**Target surface energy among films with (110) faces that contain phosphorus**

PBE calculations in the unnamed plane-wave code, one candidate at a time, seek a surface energy of 1.2 J/m² (within 0.1 J/m²) among 12 films with (110) faces that contain phosphorus. The table lists the mean nearest-neighbour distance of each candidate, as obtained in earlier calculations.

| candidate | crystal structure | film | mean nearest-neighbour distance (Å) |
|---|---|---|---|
| InP(110) | zinc blende | 16.9 Å | 2.5634 |
| Au2PbP2(110) | Cmcm | 12.7 Å | 2.4249 |
| In2AsP(110) | I-42d | 4.3 Å | 2.5497 |
| NbP(110) | I4_1md | 14.2 Å | 2.5004 |
| Sr2SnBiP2(110) | P4mm | 12.6 Å | 2.7027 |
| MgSiP2(110) | I-42d | 8.1 Å | 2.2927 |
| ZnGeP2(110) | I-42d | 7.8 Å | 2.3206 |
| In3AsP2(110) | P4mm | 8.5 Å | 2.5924 |
| AlB2P3(110) | Cmc2_1 | 15.5 Å | 2.0302 |
| AlP(110) | zinc blende | 11.6 Å | 2.3568 |
| BP(110) | zinc blende | 6.4 Å | 1.9159 |
| GaP(110) | zinc blende | 11.7 Å | 2.3626 |

Earlier results for films with (110) faces that contain phosphorus show that a larger mean nearest-neighbour distance mostly goes with a lower surface energy. This guides the choice among the candidates. For AlP(110), the first candidate, the surface energy is 0.9 J/m². To bring the value up, MgSiP2(110) with a smaller mean nearest-neighbour distance (2.2927 Å) is calculated next: 0.8 J/m². The result for MgSiP2(110) goes the wrong way, showing that mean nearest-neighbour distance is not all that counts. The search continues. Since the value is too low, the search moves to a smaller mean nearest-neighbour distance: AlB2P3(110) (2.0302 Å), giving 1.1 J/m². With the result inside the tolerance of the target, this crystal is the one sought. The search took three runs.